# Setting the volume per atom of AlN (wurtzite) by adjusting the pressure

I search for the pressure at which the volume per atom of AlN (wurtzite) comes to 10.463 Å³, accepting a deviation of 0.030 Å³. Each run is a PBE calculation in CP2K. I can only carry out calculations at 0, 2.5, 5 and 10 GPa and at no other setting.

A first run at 5 GPa yields 10.354 Å³. With the value too low, I use the fact that pressure lowers the volume per atom and pick 0 GPa next. This gives 10.619 Å³.

A straight line through the last two runs reaches the target at about 2.9 GPa. The nearest available setting is 2.5 GPa, which gives 10.482 Å³. The result lies within the tolerance, and I end the search.

For reference, here are all the runs described above, in the order they were carried out.

| pressure (GPa) | volume per atom (Å³) |
|---|---|
| 5 | 10.354 |
| 0 | 10.619 |
| 2.5 | 10.482 |